We sought, among 11 crystals that contain gallium, a crystal with a bulk modulus of 157.05 GPa to within 4.00 GPa. Candidates were calculated one after another with PET-OMAD-S using UPET. As a starting point, the table below lists the formation energy of each candidate as obtained in earlier calculations.

| candidate | structure | formation energy (eV/atom) |
|---|---|---|
| LaZnGaPt | R3m | -0.740 |
| GaInP2 | P-4m2 | -0.281 |
| Sc2AlGaN4 | P3m1 | -1.338 |
| Ga5AsP2N2 | R3m | -0.203 |
| Sc2AlGa3 | R-3m | -0.553 |
| Ta6GaPt | Pm-3 | -0.297 |
| AlGa2In3P6 | C222 | -0.312 |
| Ga5SbAs4 | I-4m2 | -0.260 |
| Al3Ga3AsN5 | Cm | -0.722 |
| Ga8Sb3As5 | Cm | -0.218 |
| Ga4Cu2P2Se3S | C2 | -0.463 |

Among crystals that contain gallium, a higher formation energy has mostly been found together with a lower bulk modulus in earlier results, and the selection of candidates was guided accordingly.

The search started with Sc2AlGa3, whose bulk modulus comes out as 83.69 GPa.

As the result falls short of the target, we turned to a crystal with a lower formation energy, namely Sc2AlGaN4 (-1.338 eV/atom), which yields 158.09 GPa.

This crystal thus satisfies the target of 157.05 GPa within the tolerance and is the one sought.